# Locating a target maximum zone-centre phonon frequency without LO shift among crystals that contain oxygen

To identify which of 13 crystals that contain oxygen reaches a maximum zone-centre phonon frequency without LO shift of 734 cm⁻¹, within 20 cm⁻¹, the candidates are calculated in turn with MACE-MPA-0 in MACE. Values of the mean nearest-neighbour distance, obtained in earlier calculations, are given for each candidate in the following table.

| candidate | structure | mean nearest-neighbour distance (Å) |
|---|---|---|
| Mg2CrMoO8 | I-4m2 | 1.7908 |
| TiSiO4 | Pmma | 1.6873 |
| LaAlO3 | cubic perovskite | 2.0653 |
| Sr2ZrNbS2O4 | I4/m | 2.3092 |
| TiSiO4 | P-3m1 | 1.6985 |
| Hf2CO | R-3m | 2.2660 |
| Cd2Bi2O7 | Fd-3m | 2.1814 |
| HfZn4SiO8 | I-4 | 1.8513 |
| Mg2NbO4 | Imma | 2.0177 |
| MgTiCu2O4 | C2/m | 1.8879 |
| Ba3Sc2O6 | I4/mmm | 2.2340 |
| Sr3HfTi2O9 | P-3m1 | 2.1372 |
| Sr2MgOsO6 | Fm-3m | 2.1258 |

Earlier results for crystals that contain oxygen indicate that a larger mean nearest-neighbour distance mostly comes with a lower maximum zone-centre phonon frequency without LO shift, and the candidates are chosen with this in mind. Hf2CO is calculated first and yields 454 cm⁻¹. The result falls short of the target, and a candidate with a smaller mean nearest-neighbour distance is therefore chosen, namely Mg2NbO4 (2.0177 Å). It yields 628 cm⁻¹. With a straight line through the last two results, the target is placed at a mean nearest-neighbour distance of about 1.8664 Å. Of the candidates left, HfZn4SiO8 is nearest, at 1.8513 Å, and the result is 792 cm⁻¹. From a linear estimate through the last two results, the target corresponds to a mean nearest-neighbour distance of about 1.9101 Å. The closest remaining candidate is MgTiCu2O4, with 1.8879 Å, which yields 699 cm⁻¹. No crystal was found. To reach 734 cm⁻¹, a mean nearest-neighbour distance between 1.8513 Å and 1.8879 Å would be required according to the results and the search rule, and no untried candidate has one. The value for MgTiCu2O4, 699 cm⁻¹, came closest.